### The lattice parameter a of As4SeO (Pc) as a function of the pressure

In this section I look for the pressure that brings the lattice parameter a of As4SeO (Pc) to 6.1156 Å, within 0.0080 Å, with calculations done in VASP at the r2SCAN+D3(BJ) level. Only the settings 0, 1, 2, 3 and 4 GPa were available for the runs.

I started with a run at 0 GPa, which gives 6.2062 Å.

Physics gives a clear hint here: pressure usually shortens the lattice parameters. With the value too high, the next setting to try was 2 GPa, and it produced 6.1125 Å.

This is close enough to the target of 6.1156 Å, so the search ended after two runs.

By interpolating between the runs, exactly 6.1156 Å would correspond to a setting of about 1.93 GPa.